Among 11 crystals of space group Cmmm, we look for a mean nearest-neighbour distance of 1.97 Å, within 0.03 Å, by computing one candidate at a time with PBEsol in the unnamed plane-wave code. We list the known mean atomic mass of the candidates below.

| candidate | mean atomic mass (u) |
|---|---|
| Sb4TeSO4 | 71.1 |
| In3Ni2Ag | 95.0 |
| TiGeO4 | 30.7 |
| GaIn3Se4 | 91.3 |
| In3Ni2Cu | 87.6 |
| LuAlB4 | 40.9 |
| Ti4CN3 | 30.7 |
| BaCaO4 | 40.2 |
| In3Ni2Au | 109.8 |
| TiTa3C4 | 79.8 |
| Zr3VN4 | 47.6 |

Among crystals of space group Cmmm, earlier results indicate that the mean atomic mass and the mean nearest-neighbour distance mostly rise together, with a higher mean atomic mass pointing to a larger mean nearest-neighbour distance. This guides the search. The first candidate is TiGeO4, whose mean nearest-neighbour distance comes out at 1.91 Å. This is too low, so we turn to a crystal with a higher mean atomic mass: BaCaO4, with a mean atomic mass of 40.2 u, gives 1.85 Å. The rule of thumb fails for BaCaO4, whose result lies further from the target. The mean atomic mass alone thus does not determine the result, and we continue. Since the result is too low, the next candidate has a higher mean atomic mass. Zr3VN4 (47.6 u) gives 2.21 Å. From a straight line through the two most recent results, the target corresponds to a mean atomic mass of about 42.7 u. The closest remaining crystal is LuAlB4 (40.9 u), with a result of 1.95 Å. The crystal thus meets the target of 1.97 Å, and no further candidate is needed.